This memo sets out a search for the biaxial strain in the (001) plane giving MnNiO2 (P2/m) an in-plane stress of 2.69 GPa within 0.60 GPa, using PBE calculations in VASP 6.6.1. Calculations can only be run at the following settings: -3, -1.5, +1.5 and +3 %.

A first calculation at -1.5 % yields -2.30 GPa. The value so far is too low. Since more stretching needs more tensile stress, the next setting is +3 %, on the side this indicates. It gives 4.86 GPa.

On a linear estimate the target lies at roughly +1.6 %, so the next run was at +1.5 %. It gives 2.32 GPa. The value falls within tolerance, which concludes the search after three runs.